### Finding a crystal with a set c-axis Drude plasma energy among crystals of space group P3m1

Among 11 crystals of space group P3m1, we looked for a c-axis Drude plasma energy of 8.012 eV to within 0.200 eV, calculating one candidate at a time with r2SCAN in the unnamed plane-wave code. The Fermi velocity of each candidate was already known from earlier calculations and is listed below.

| candidate | mean Fermi velocity (×10⁵ m/s) |
|---|---|
| AlCuAg2 | 9.0 |
| Nb2CN | 3.7 |
| InCuPd2 | 6.2 |
| ZrWN | 6.3 |
| VWMoC | 2.7 |
| VMoC | 4.9 |
| NiIrRu2 | 4.1 |
| GaCu | 9.3 |
| RhRu | 4.8 |
| CuAuPd2 | 4.6 |
| ZrWSi | 4.1 |

The choice followed earlier results for crystals of space group P3m1, in which a higher Fermi velocity was mostly accompanied by a higher c-axis Drude plasma energy.

The first candidate was ZrWN, and its c-axis Drude plasma energy came out as 5.501 eV. Since the result was too low, we chose GaCu, with a higher Fermi velocity (9.3 ×10⁵ m/s). Its result was 8.107 eV. That matched the target of 8.012 eV, and no further crystals were checked.